At which biaxial strain in the (001) plane does the volume per atom of RuGe2 (Cmce) come to 16.10 Å³, within 0.02 Å³? We answered this with PET-MAD-S 1.6 calculations in UPET 0.3.1. Only -2, -1, 0, +1 and +2 % are available as settings for the runs.

The run at -2 % gives 15.73 Å³. The current result is too low. Because stretching a crystal usually gives it more volume, the search moved to -1 %, which gave 15.85 Å³. From a straight line through the last two results, the target lies at about +1.1 %. At +1 %, the closest setting, the value is 16.09 Å³. The result is close enough to 16.10 Å³, so no further runs were needed.

The table below lists all runs in the order in which they were made.

| strain (%) | volume per atom (Å³) |
|---|---|
| -2 | 15.73 |
| -1 | 15.85 |
| 1 | 16.09 |